This part looks for the biaxial strain in the (001) plane that gives BaFe2As2 (I4/mmm) a density of 7.026 g/cm³, within 0.008 g/cm³. All runs use PBEsol in VASP 6.6.1. The settings we can compute are limited to -1.2, 0, +1.2 and +2.4 %.

Our first run is at +1.2 % and gives 6.976 g/cm³. So far the result is too low. We know that stretching a crystal usually lowers its density, and that points the search toward −1.2 %. The run with −1.2 % gave 7.080 g/cm³.

From a straight line through the two latest points, the target should lie near 0.0 %. At 0 %, the nearest available setting, we get 7.028 g/cm³. That is within the tolerance, so the search stops here.